The density of states near the Fermi level of ScC (rock salt) should come to 1.249 states/eV per atom, within 0.020 states/eV per atom. The thickness of a film with (001) faces that achieves this is sought with rVV10 in the unnamed plane-wave code. The available settings are 4.6, 9.3, 13.9 and 18.5 Å, and nothing in between can be run.

At 13.9 Å, the first result is 0.807 states/eV per atom. That is too low. One run cannot show which way to go, so a second one follows at 18.5 Å. It gives 0.790 states/eV per atom. Moving that way was a mistake. A run at 9.3 Å, on the other side, yields 0.846 states/eV per atom. That step moved toward the target, not far enough. A run at 4.6 Å yields 1.259 states/eV per atom. This lies within the tolerance. Done in four runs.